### Density across crystals that contain oxygen: search for a target value

This search goes through 13 crystals that contain oxygen, calculating the density of each in turn with MACE-MPA-0 in MACE 0.3.16, until one reaches 8.00 g/cm³ within 0.20 g/cm³.

Each candidate's mean atomic mass is known in advance and listed below.

| candidate | structure | mean atomic mass (u) |
|---|---|---|
| BaZrSi3O9 | P-6c2 | 32.63 |
| ZnSiH2O4 | Pm | 19.93 |
| MgZnCdO3 | Imm2 | 41.68 |
| Sr2CuO3 | Immm | 47.80 |
| LiNb2O5 | Cmmm | 34.09 |
| LaLuO3 | C2/m | 72.38 |
| InBO3 | R-3c | 34.73 |
| AuBiP2O7 | C2 | 52.72 |
| SnSb2O6 | P-31m | 50.91 |
| Lu2ScTiO6 | I4/m | 53.88 |
| Sc2Si2O7 | C2/m | 23.46 |
| NaLaTi2O6 | Fm-3m | 35.36 |
| LuH3O3 | P6_3 | 32.28 |

The choice is guided by earlier results for crystals that contain oxygen: where the mean atomic mass is higher, the density is mostly higher too.

First up: Lu2ScTiO6, with a density of 7.63 g/cm³. Since the result falls short of the target, LaLuO3 follows, with a higher mean atomic mass of 72.38 u, and yields 8.12 g/cm³. This is the crystal that was looked for. It meets 8.00 g/cm³, and the search needed two runs.